### Minimum direct gap across crystals that contain selenium: search for a target value

Sought here is a crystal among 13 crystals that contain selenium with a minimum direct gap of 1.230 eV, within 0.050 eV. Values come from LDA in FLEUR MaX-R8.1, one candidate at a time. Structures used here were relaxed beforehand with PBEsol. Already known for every candidate is its mean atomic mass, given here.

| candidate | structure | mean atomic mass (u) |
|---|---|---|
| Mg2HgTe2Se | I-4m2 | 97.23 |
| ZnCdSeS | R3m | 72.21 |
| MgZnTeSe | R3m | 74.06 |
| MgCd2SeS2 | P3m1 | 65.37 |
| Mg2Zn2SeS3 | P3m1 | 44.32 |
| MgZn3Se2S2 | P3m1 | 55.31 |
| ZnCdSe2 | P3m1 | 83.93 |
| MgPbSeS | R3m | 85.63 |
| Zn4CdSe5 | R3m | 76.88 |
| Zn3CdSeS3 | R3m | 60.46 |
| Cd4Te3Se | R3m | 113.93 |
| CaSe | rock salt | 59.52 |
| Tl2SnSe3 | P-1 | 127.40 |

Among crystals that contain selenium, earlier results show that a higher mean atomic mass mostly goes with a smaller minimum direct gap, and the choice follows this. With Mg2Zn2SeS3 as the starting point, the result is 1.689 eV. Too high. Turning to a higher mean atomic mass, the next candidate is Zn3CdSeS3 (60.46 u), which gives 1.304 eV. From the last two results, a straight line points to a mean atomic mass near 63.56 u. Running MgCd2SeS2, at 65.37 u, gives 1.251 eV. With a result matching 1.230 eV, this crystal is the one looked for. It took three runs.